Calculations with G0W0@PBE in VASP 6.6.1 were made to find at which biaxial strain in the (001) plane the band gap of CaSe (rock salt) would come to 3.358 eV, with a tolerance of 0.010 eV. Relaxation of the crystal structures had been carried out earlier, with PBEsol. No settings other than -3, -2, -1 and 0 % could be used for the runs.

The first run, at 0 %, gave 3.585 eV. The first run used the extreme setting at one end of the available range, and its value was already too high. Only settings on one side of it could therefore bring the value down, and the next run used -1 %, which gave 3.516 eV. A straight line through the last two runs reached the target at about -3.3 %. The nearest available setting was -3 %, which gave 3.364 eV. Since the value was within the tolerance, the search concluded, having required three runs in all.